Finding the biaxial strain in the (0001) plane at which Ti5TaAl2C4 (P3m1) has the required mean nearest-neighbour distance

This section looks for the biaxial strain in the (0001) plane at which the mean nearest-neighbour distance of Ti5TaAl2C4 (P3m1) is 2.2260 Å, within 0.0010 Å. All runs use PBEsol in VASP. Calculations can be carried out only at the following settings: -1.2, 0, +1.2 and +2.4 %.

A first run at +2.4 % yields 2.2461 Å. Because stretching a crystal usually moves its atoms apart, a value that is too high indicates which side to search next. The choice is 0 %, giving 2.2256 Å. This is within the tolerance of the target, and the search ends. An interpolation between the runs places exactly 2.2260 Å at about +0.05 %.